Target in-plane stress for Mg3BN3 (P4/mmm): search over biaxial strain in the (001) plane

At which biaxial strain in the (001) plane does the in-plane stress of Mg3BN3 (P4/mmm) come to -6.68 GPa, within 0.60 GPa? Calculations with HSE06 in VASP are used to answer this. Calculations are available only at the following settings: -2, -1, +1 and +2 %.

The search starts at -1 %, with a result of -3.11 GPa.

It is known that more stretching needs more tensile stress. As the value was too high, the search moved to -2 %, and the result was -6.65 GPa. This lies within the tolerance of the target value, and the search ends here.